## Target in-plane stress of GaInSbP (Pm): determination of the required biaxial strain in the (001) plane

At which biaxial strain in the (001) plane does the in-plane stress of GaInSbP (Pm) come to 1.389 GPa, within 0.100 GPa? This is answered by PBE calculations carried out in VASP. Runs are restricted to -1.5, -0.75, +0.75 and +1.5 %, and no other settings can be used.

The first run, at −0.75 %, gives −0.761 GPa. It is known that more stretching needs more tensile stress. With the current value too low, +0.75 % was therefore chosen next, and 0.725 GPa was obtained. A straight line through the last two runs reaches the target at about +1.42 %. The nearest available setting is +1.5 %, which gives 1.418 GPa. This is within the tolerance, and the search ends.